Using r2SCAN in VASP, we calculate the ionisation energy of 9 films that contain antimony one at a time until one reaches 5.190 eV, within 0.020 eV. Earlier calculations provide the band gap for all of the candidates, summarised in the table that follows.

```
candidate            crystal structure    film  band gap (eV)
Ga2In3Sb2As3(11-20)                R3m   4.3 Å            1.6
Li9Bi2Sb(001)                     Immm  21.0 Å            1.0
Al4GaSb5(11-20)                    R3m   6.5 Å            0.3
Ga4BSb2As3(11-20)                  R3m   8.0 Å            0.8
Al3SbPN(010)                        Cm   7.3 Å            1.4
La2SbTe3(100)                   P4/nmm   8.8 Å            0.4
Ga3In2SbAs4(100)                 I-4m2   4.2 Å            0.9
Ga2InSb3(100)                    I-4m2   8.8 Å            0.7
In5Sb2P3(11-20)                    R3m   8.7 Å            1.3
```

For films that contain antimony, earlier results indicate that the ionisation energy is mostly higher where the band gap is larger. This relation helps in choosing which candidate to try.

The first candidate is Ga3In2SbAs4(100), and its ionisation energy comes out as 4.717 eV.

That falls short of the target, which points to a larger band gap. The next candidate is Al3SbPN(010) (1.4 eV), and it yields 5.202 eV.

That crystal meets the target within the tolerance, so the search concludes here, having taken two runs.